**A search of crystals of 5 elements for a specified minimum direct gap**

Which of 10 crystals of 5 elements has a minimum direct gap of 5.116 eV, within 0.300 eV? We calculated the minimum direct gap with GLLB-SC in GPAW, one candidate at a time. All structures used here were relaxed beforehand with PBE. The candidates and their previously known mean atomic mass are as follows.

| candidate | structure | mean atomic mass (u) |
|---|---|---|
| NaZrTiBiO6 | Cm | 46.71 |
| Rb4Si2GeCS2 | Cm | 54.68 |
| TaNbAl2N4O2 | P1 | 41.58 |
| SrCaLi8B4O12 | P2/m | 16.09 |
| Ge3SnTe2SeS | Pm | 87.85 |
| RbBe2BO3F2 | R32 | 22.26 |
| Ba2SrZr2SnO9 | P3m1 | 53.83 |
| NaLiNbSbS6 | R3 | 43.70 |
| CsRbSnBr2Cl4 | I-4m2 | 70.97 |
| KCaCO3F | P-6m2 | 22.60 |

Among crystals of 5 elements, a higher mean atomic mass has mostly been found together with a smaller minimum direct gap in earlier results, and the selection of candidates was guided accordingly.

The first candidate, Ge3SnTe2SeS, gives a minimum direct gap of 1.337 eV. The value lies below the target. The next candidate, Rb4Si2GeCS2, has a lower mean atomic mass of 54.68 u and gives 2.651 eV. As the result falls short of the target, we turned to a crystal with a lower mean atomic mass, namely TaNbAl2N4O2 (41.58 u), which yields 4.926 eV. This agrees with the target of 5.116 eV within the tolerance, so this crystal is the one sought, identified after three runs.